**Setting the band gap of HfSn3O8 (C2/m) through the biaxial strain in the (001) plane**

At which biaxial strain in the (001) plane does the band gap of HfSn3O8 (C2/m) reach 2.56 eV, within 0.01 eV? r2SCAN+rVV10 calculations in VASP answer this. All structures come from an earlier relaxation with PBEsol. Calculations are available only at the following settings: 0, +0.8, +1.6 and +2.4 %.

The search begins at +1.6 %, with a result of 2.48 eV. The result lies below the target, and one run cannot show which way to move. The run at +2.4 % gives 2.41 eV.

The last two runs, joined by a straight line, meet the target at about +0.69 %. The run at +0.8 %, the nearest available, gives 2.56 eV. This is within the tolerance, which ends the search after three runs.

The runs described above are listed below in the order in which they were made.

| strain (%) | band gap (eV) |
|---|---|
| 1.6 | 2.48 |
| 2.4 | 2.41 |
| 0.8 | 2.56 |